# Finding the pressure at which LiNbSe3 (R-3c) reaches a chosen lattice parameter c

We wish to determine the pressure that brings the lattice parameter c of LiNbSe3 (R-3c) to 16.618 Å, to within 0.030 Å. The calculations are made in UPET with PET-MAD-S 1.6. The available settings are limited to 0, 1, 2 and 4 GPa, and the answer must be sought among these.

To begin with, we try 4 GPa, and the result is 16.393 Å.

Our result is too low, and we use what is known to decide the next step. As pressure usually shortens the lattice parameters, the appropriate setting is 1 GPa. With it we obtain 16.756 Å.

Assuming a straight line through the two most recent points, we expect the target at about 2.1 GPa. The run at 2 GPa, the nearest available setting, gives 16.627 Å.

Since this value is close enough to the target of 16.618 Å, the search is complete. It took three runs.